The task is to find, among 8 crystals that contain aluminium, one with an effective hole mass of 0.39 mₑ within 0.02 mₑ. Candidates are calculated one by one with PBEsol in the unnamed plane-wave code.

The following table lists the band gap for every candidate, taken from earlier calculations.

\begin{tabular}{lrr}
\hline
candidate & structure & band gap (eV) \\
\hline
AlInO3 & R-3c & 2.12 \\
Zn2AlAuTe4 & I-42m & 0.74 \\
Y7AlN8 & Cm & 1.10 \\
Sc3AlN4 & Pm & 0.83 \\
Al4GaN5 & R3m & 2.83 \\
LiAl2AgTe4 & I-4 & 1.80 \\
Y3ScAl4In4N12 & P3m1 & 1.51 \\
AlGaHgSe4 & I-4 & 1.31 \\
\hline
\end{tabular}

The search is guided by a trend seen in earlier results for crystals that contain aluminium: where the band gap is larger, the effective hole mass is mostly larger as well. Starting with Al4GaN5, the result is 0.68 mₑ. Too high, so the search moves to a smaller band gap. The choice is AlInO3, with 2.12 eV, which gives 1.66 mₑ. The rule of thumb fails for AlInO3, whose result moved away from the target. The band gap does not settle the matter alone. Since the value lies above the target, Zn2AlAuTe4 is chosen next for its smaller band gap of 0.74 eV. It yields 0.17 mₑ. A straight line through the last two results puts the target at a band gap of about 0.94 eV. Of the crystals left, Sc3AlN4 comes nearest (0.83 eV) and gives 0.39 mₑ. The result lies within the tolerance, so this crystal is the one sought. The search took four runs.